The question is at which strain along [100] under uniaxial stress the band gap of ScAl2GaN4 (P4mm) reaches 1.82 eV, within 0.01 eV. I answer it with HSE06 calculations in VASP 6.6.1. I did not relax the structures in this step. They had been relaxed with PBE beforehand. For this check, calculations are possible at -3, -2, -1 and 0 % only, and I cannot add intermediate settings.

The first run, at 0 %, gives 1.93 eV. The first run was at the end of the setting range, and its value was too high. With only one direction left, I moved to −1 %, which gave 1.88 eV. From the last two runs, a linear estimate points to about −2.2 %, so I chose −2 % as the nearest available setting. It gives 1.82 eV. This is close enough to the target of 1.82 eV, and the search ends after three runs.